Finding the pressure that gives BaSnSO2 (P4/mmm) a chosen density

At which pressure does the density of BaSnSO2 (P4/mmm) reach 6.31 g/cm³ within 0.04 g/cm³? Determined by calculations with PET-MAD-S 1.6 in UPET. The available settings are limited to 0, 2.5, 5 and 10 GPa.

The first run, at 10 GPa, gives 6.45 g/cm³.

Current value: too high. Because pressure raises the density, the search moves to 5 GPa and obtains 6.23 g/cm³.

Between 5 GPa and 10 GPa the result passes 6.31 g/cm³, but neither setting is close enough. Best available: 5 GPa, 6.23 g/cm³. Estimated crossing by linear interpolation: about 6.8 GPa.